Screening crystals that contain sodium by longitudinal speed of sound

We search 11 crystals that contain sodium for a longitudinal speed of sound of 6.917 km/s, within 0.200 km/s, using SevenNet-0 calculations in SevenNet, one candidate after another. The table below lists the volume per atom of every candidate, taken from earlier calculations.

| candidate | structure | volume per atom (Å³) |
|---|---|---|
| Na2NbVO6 | Fm-3m | 11.780 |
| NaPd4Sb2 | R-3m | 20.258 |
| NaLiMgC2O6 | R3 | 10.604 |
| KNaTa2O6 | P4/mmm | 12.861 |
| NaCrTe2 | R-3m | 26.628 |
| Na2TaNbO6 | P4/mmm | 12.757 |
| NaInSe | P4/mmm | 33.050 |
| NaCaO2 | P4/mmm | 13.969 |
| KNaSb2O6 | R3 | 15.408 |
| Na4Ta3NbO12 | Im-3m | 12.693 |
| NaInS | P4/mmm | 28.266 |

For crystals that contain sodium, the volume per atom and the longitudinal speed of sound mostly move in opposite directions in earlier results, with a larger volume per atom going with a lower longitudinal speed of sound. The choice below follows this.

The search begins with NaInS, whose longitudinal speed of sound is 2.968 km/s.

Since the result is too low, we pick a crystal with a smaller volume per atom, namely NaCaO2 (13.969 Å³), and get 6.425 km/s.

Next, a linear estimate from the last two results gives a volume per atom of about 11.934 Å³, so Na2NbVO6 (11.780 Å³) is calculated. It gives 8.330 km/s.

Drawing a straight line through the last two results gives a volume per atom of about 13.404 Å³. The closest remaining candidate is KNaTa2O6, at 12.861 Å³, which gives 7.034 km/s.

The search among the candidates therefore ends with this crystal, whose result lies within the tolerance.